**Tuning the mean nearest-neighbour distance of TiRu (CsCl type) by share of Ti replaced by Si**

The question was at which share of Ti replaced by Si the mean nearest-neighbour distance of TiRu (CsCl type) reached 2.57 Å, within 0.01 Å. I answered it with calculations using PET-OMAD-S in UPET. Runs were possible at 0, 25, 50, 75 and 100 % and at no other settings.

I started at 75 %, which gave 2.54 Å. Too low, and one point was not enough to know the direction. A second run at 100 % gave 2.52 Å. Wrong direction. The next run, at 25 % on the other side, gave 2.60 Å. A straight line through the last two runs reached the target at about 53 %. The nearest available setting was 50 %, which gave 2.57 Å. That was within the tolerance of the target, so the search stopped there.